The aim is to find, among 11 crystals that contain tellurium, one with a formation energy of -0.53 eV/atom (tolerance 0.05 eV/atom). Candidates are calculated one by one using PBEsol in VASP 6.6.1. The mean atomic mass of each candidate is already known and is listed below.

| candidate | structure | mean atomic mass (u) |
|---|---|---|
| SnPb3TeSe2S | Pmm2 | 132.2 |
| Zn6Te5Se | P31m | 92.4 |
| ScInTe2H2 | Pmm2 | 69.5 |
| Pb5Te4Se | R-3m | 162.5 |
| Mg3ZnTe2Se2 | C2 | 68.9 |
| MgZn2Te3 | P3m1 | 89.6 |
| WTeO6 | P4/mbm | 50.9 |
| Zr2GaBiTe2 | P-4m2 | 119.4 |
| Zn4TeS3 | P3m1 | 60.7 |
| SbTe3H | R-3 | 101.1 |
| Sc4TeSeO4 | Cmmm | 45.0 |

Earlier results for crystals that contain tellurium show that those with a higher mean atomic mass mostly have a higher formation energy, and this guided the choice of candidates.

The search begins with Zn4TeS3, whose formation energy comes out at -0.65 eV/atom.

The value is below the target, so Mg3ZnTe2Se2 is chosen for its higher mean atomic mass of 68.9 u. Its result is -0.88 eV/atom.

The result for Mg3ZnTe2Se2 moved away from the target, against the rule of thumb, so mean atomic mass does not decide the matter on its own. The search continues. As the result falls short of the target, the next candidate has a higher mean atomic mass. MgZn2Te3 (89.6 u) yields -0.53 eV/atom.

That matches -0.53 eV/atom closely enough, so the search stops after three runs.